# Screening crystals that contain sulfur for a target minimum direct gap

Which of 11 crystals that contain sulfur has a minimum direct gap of 2.23 eV, within 0.07 eV? Candidates are calculated one at a time with PBE0 in the unnamed code. Structure relaxation was done separately, with PBEsol.

The following table gives the mean atomic mass of every candidate, known in advance.

```json
[
  {"candidate": "Zn5Te3S2", "structure": "R3m", "mean atomic mass (u)": 77.4},
  {"candidate": "ZnS", "structure": "R3m", "mean atomic mass (u)": 48.7},
  {"candidate": "Sn3Pb3SeS5", "structure": "Cm", "mean atomic mass (u)": 101.4},
  {"candidate": "WS3", "structure": "P4/ncc", "mean atomic mass (u)": 70.0},
  {"candidate": "NaY2CuS4", "structure": "Cmcm", "mean atomic mass (u)": 49.1},
  {"candidate": "TiZnCu2S4", "structure": "I-4", "mean atomic mass (u)": 46.1},
  {"candidate": "Pb2SeS", "structure": "R-3m", "mean atomic mass (u)": 131.4},
  {"candidate": "ZnHgPb2S4", "structure": "Cm", "mean atomic mass (u)": 101.1},
  {"candidate": "Pb5Te2Se2S", "structure": "R3m", "mean atomic mass (u)": 148.1},
  {"candidate": "ZnCdSeS", "structure": "R3m", "mean atomic mass (u)": 72.2},
  {"candidate": "AgSbS2", "structure": "R3m", "mean atomic mass (u)": 73.4}
]
```

Earlier results for crystals that contain sulfur indicate that those with a higher mean atomic mass mostly have a smaller minimum direct gap, and the search uses this.

Pb5Te2Se2S comes first and gives 1.40 eV. To raise the result, Pb2SeS is tried, with a lower mean atomic mass of 131.4 u. It gives 1.16 eV. Pb2SeS runs against the heuristic: its result lies further from the target. Other factors than mean atomic mass matter, so the search continues. Since the value is too low, the next candidate is ZnHgPb2S4, whose mean atomic mass is lower (101.1 u). Result: 2.26 eV. This crystal is the one sought, and the search ends.